## Search among films with (110) faces for a given ionisation energy

Which of 16 films with (110) faces has an ionisation energy of 8.517 eV, within 0.200 eV? Candidates are calculated one at a time with HSE06@PBE in GPAW. Before these calculations, each structure was relaxed with PBEsol.

The table lists the band gap for each candidate, taken from earlier calculations.

| candidate | crystal structure | film | band gap (eV) |
|---|---|---|---|
| CdSe(110) | zinc blende | 6.5 Å | 2.274 |
| BaO(110) | rock salt | 7.8 Å | 2.876 |
| Li3Al3H2F10(110) | – | 9 Å, H at the surface | 7.125 |
| TaGaO4(110) | I4_1/amd | 6.8 Å | 4.803 |
| CdTe(110) | zinc blende | 11.5 Å | 2.043 |
| ZnBeO2(110) | I-42d | 9.0 Å | 4.580 |
| AlGaInP3(110) | C222_1 | 10.6 Å | 1.389 |
| C(110) | diamond | 20.1 Å, H-capped | 2.667 |
| GePbSe2(110) | – | 9 Å, Ge at the surface | 1.133 |
| SnO2(110) | rutile | 10.1 Å | 2.170 |
| MgO(110) | – | 10 Å, Mg at the surface | 3.679 |
| ZrSiO4(110) | I4_1/amd | 7.0 Å | 6.220 |
| B3AsP2(110) | – | 10 Å, As at the surface | 1.280 |
| Be3Te2O(110) | – | 12 Å, O at the surface | 1.370 |
| CsRbCl2(110) | P4/mmm | 6.7 Å | 5.773 |
| Li3Al3Cl2F10(110) | – | 9 Å, Cl at the surface | 6.781 |

Earlier results for films with (110) faces indicate that those with a larger band gap mostly have a higher ionisation energy, and the search uses this.

1. The first candidate is BaO(110), with an ionisation energy of 3.839 eV.
2. This is too low, so the next candidate has a larger band gap: Li3Al3H2F10(110), with 7.125 eV. It gives 8.641 eV.

This crystal is the match, found after two runs.